To find out at which strain along [010] under uniaxial stress the transverse strain of Ge2N2O (Cmc2_1) equals 0.124 % within 0.030 %, a series of BEEF-vdW runs was made in VASP 6.6.1. Runs exist for -2, -1, +1 and +2 % and for no other settings.

We start at +2 %, which gives -0.273 %.

So far the result is too low. We know that a crystal that is stretched in one direction usually shrinks across it, so the search moves to -1 %. That run gives 0.119 %.

It is within the tolerance, so the search is done after two runs.